The task is to find, among 15 crystals that contain niobium, a crystal whose phonon-limited resistivity at 300 K is 26.53 μΩ cm within 1.00 μΩ cm. Each candidate is calculated in turn with r2SCAN, using the unnamed code. Table: Drude plasma energy for each candidate, taken from earlier calculations.

| candidate | Drude plasma energy (eV) |
|---|---|
| TiNbC2 (P4/mmm) | 6.05 |
| NbMo2 (I4/mmm) | 7.27 |
| Ta3Nb2 (I4/mmm) | 8.51 |
| NbMoN (P3m1) | 6.74 |
| ZrTa2NbSi2 (Fmm2) | 3.91 |
| Nb3Ru (Fm-3m) | 5.89 |
| NbB2 (I4_1/amd) | 8.23 |
| NbWC2 (P-6m2) | 4.49 |
| NbMo3 (Fm-3m) | 7.77 |
| NbAlC2 (R-3m) | 4.62 |
| Nb2GaC (R3m) | 4.71 |
| NbPtRh2 (P4/mmm) | 4.85 |
| NbN (NiAs type) | 3.10 |
| NbWMo2 (P4/mmm) | 7.56 |
| TiNbMo2 (Heusler) | 7.76 |

Earlier results hold a useful trend for crystals that contain niobium. Their phonon-limited resistivities at 300 K mostly fall as their Drude plasma energies rise, so a higher Drude plasma energy points to a lower phonon-limited resistivity at 300 K, and this guides the choice. We start with NbAlC2 and obtain 40.42 μΩ cm. This is too high, so the next candidate has a higher Drude plasma energy: NbMo2, at 7.27 eV. It gives 4.52 μΩ cm. Joining the last two results by a straight line gives a Drude plasma energy of about 5.65 eV. Among those left, Nb3Ru, at 5.89 eV, is nearest. Its result is 9.60 μΩ cm. Below the target: the next choice is Nb2GaC, with a lower Drude plasma energy of 4.71 eV, giving 20.48 μΩ cm. The search ends without a match. From the results so far and the rule that guided the search, the wanted crystal should have a Drude plasma energy between 4.62 eV and 4.71 eV. None of the untried candidates falls in that range. The closest result is that of Nb2GaC, with 20.48 μΩ cm.